Finding the biaxial strain in the (001) plane at which MgSe (zinc blende) reaches a target density

This search varies the biaxial strain in the (001) plane for MgSe (zinc blende) until its density comes within 0.006 g/cm³ of 3.148 g/cm³. Each run uses PET-OMat-S in UPET 0.3.1. Runs are possible only at -3, -1.5, 0, +1.5 and +3 %.

The first run, at 0 %, gives 3.178 g/cm³.

With the value too high, the search turns to +1.5 %, because stretching a crystal usually lowers its density. The run gives 3.151 g/cm³.

The value falls within the tolerance. No further run is needed.